At which biaxial strain in the (100) plane does the volume per atom of Tb2BiO2 (I4/mmm) reach 20.804 Å³, within 0.080 Å³? We answer this with PET-OMat-S calculations in UPET 0.3.1. Runs can be performed at -3, -1.5, 0, +1.5 and +3 %, but not at any intermediate setting.

Our first run is at -1.5 % and gives 20.391 Å³.

Because stretching a crystal usually gives it more volume, a value that is too low points toward +1.5 %. That run gives 21.221 Å³.

A straight line through the last two runs reaches the target at about 0.0 %. The nearest available setting, 0 %, gives 20.795 Å³.

The result falls within the tolerance, and no further runs are needed.

Below is a summary of every run so far, listed in the order they were done.

```json
[
  {"strain (%)": -1.5, "volume per atom (Å³)": 20.391},
  {"strain (%)": 1.5, "volume per atom (Å³)": 21.221},
  {"strain (%)": 0, "volume per atom (Å³)": 20.795}
]
```